At which strain along [001] under uniaxial stress does the volume per atom of SrWO4 (I4_1/a) reach 14.58 Å³, within 0.01 Å³? We answer this with PBEsol calculations in VASP. The choice is limited to 0, +1.2, +2.4 and +3.6 %. A run at a setting in between is not possible.

The first setting is 0 %. It gives 14.49 Å³. The last run gives a value that is too low. The next setting follows from the fact that stretching a crystal usually gives it more volume. It is +2.4 %, and it gives 14.67 Å³. A straight line through the last two runs reaches the target at about +1.2 %. The nearest available setting is +1.2 %. It gives 14.58 Å³. The result at +1.2 %, 14.58 Å³, lies within the tolerance. We stop after three runs.